The task is to determine the biaxial strain in its plane that brings the mean nearest-neighbour distance of GaSe (single layer) to 2.4956 Å, allowing a deviation of 0.0010 Å. Each run is a PBE calculation in GPAW. Consider only -1.2, 0, +1.2 and +2.4 %, since runs at any other setting are not possible here.

A first calculation at 0 % gives 2.4886 Å.

The current result is too low. It is known that stretching a crystal usually moves its atoms apart. The search therefore moves to +2.4 %, which gives 2.5042 Å.

Drawing a straight line through the last two results puts the target near +1.1 %. The closest setting available is +1.2 %. It gives 2.4962 Å.

The value is accepted. In total, three runs were made.